Setting biaxial strain in the (0001) plane to reach a chosen band gap in Al2GeSnO6 (R3)

The aim is to find the biaxial strain in the (0001) plane at which Al2GeSnO6 (R3) attains a band gap of 2.410 eV (tolerance 0.010 eV). Calculations with GLLB-SC in GPAW are used to answer this. The geometries were not optimised in these runs but taken from relaxations performed with PBEsol. Results can be obtained at -1.2, 0, +1.2 and +2.4 %. Intermediate or additional settings are not available.

At 0 %, the initial calculation yields 2.487 eV. Being too high, the result calls for a second run to establish the direction. At -1.2 %, the value is 2.549 eV. On a linear estimate from the last two runs, about +1.5 % is required. The run at +1.2 %, closest to this, gives 2.415 eV. This lies within the tolerance, and the search ends here.

The runs described above are collected in the table that follows, ordered as they were performed.

| strain (%) | band gap (eV) |
|---|---|
| 0 | 2.487 |
| -1.2 | 2.549 |
| 1.2 | 2.415 |